Here I looked for the thickness of a film with (010) faces that gives CdGeN2 (Pna2_1) a minimum direct gap of 1.172 eV, allowing a deviation of 0.030 eV. All runs used PBEsol in the unnamed plane-wave code. Since the calculations can only be done at 3.4, 6.9, 10.3 and 13.7 Å, the question really comes down to which of these settings gets closest.

A first run at 3.4 Å gives 1.602 eV. Starting at an extreme setting has a useful consequence here: the value was too high, so every remaining candidate lies on the same side. The next run used 6.9 Å and returned 1.353 eV. Moving in the same direction was correct but did not go far enough. At 13.7 Å, further along, the value is 1.096 eV. With the target somewhere between 6.9 Å and 13.7 Å, the obvious next setting is 10.3 Å. The result is 1.162 eV. This is close enough to the target of 1.172 eV, and the search ends after four runs.